At what pressure does the lattice parameter a of MoP (WC type) reach 3.2333 Å, within 0.0030 Å? Calculations with rSCAN in GPAW answer this. The available settings are 0, 2.5, 5 and 10 GPa. No others can be computed.

We start at 10 GPa and get 3.1819 Å. The value so far is too low. Since pressure usually shortens the lattice parameters, the next setting is 2.5 GPa. It gives 3.2200 Å.

A straight line through the last two runs reaches the target near -0.1 GPa. The nearest available setting is 0 GPa, which gives 3.2341 Å. This meets the target, 3.2333 Å, within the tolerance. The search took three runs.